The task is to find, among 10 crystals of space group I4mm, one with a transverse speed of sound of 2.09 km/s, give or take 0.08 km/s. Each candidate is calculated in turn with PBEsol in VASP. Each candidate's mean nearest-neighbour distance is already known from past calculations. The table gathers them in one place.

```
candidate,mean nearest-neighbour distance (Å)
BaSr3Sb2O,2.890
ZrHfZn,2.872
TiAlRu,2.598
YNbPd,2.837
ZrHf2C2N,2.273
AlFeMo,2.483
NiCuRu,2.511
TiWGe,2.707
TiTaNbC3,2.163
ZrHf3Si4S4,2.573
```

Among crystals of space group I4mm, a larger mean nearest-neighbour distance usually goes with a lower transverse speed of sound. The search uses this as a guide.

We start with ZrHf2C2N. The calculation gives 4.23 km/s. That is too high, so the next candidate should have a larger mean nearest-neighbour distance. The choice is YNbPd, whose mean nearest-neighbour distance is 2.837 Å. It gives 2.13 km/s. This crystal is the one the search was looking for.